Problem: find the biaxial strain in the (0001) plane for which the effective hole mass of Zn4CdS5 (P3m1) is 0.910 mₑ, within 0.004 mₑ. Method: calculations with mBJ, carried out in VASP. These calculations use structures that had already been relaxed with r2SCAN. The available settings are -2, -1, 0, +1 and +2 %, and no other values can be run.

The search begins with a run at 0 %, which gives 0.884 mₑ. The first result falls short of the target. A second point is needed to see the direction, so we calculate at +1 % and get 0.907 mₑ. No more runs are needed, since this result is within the tolerance of the target.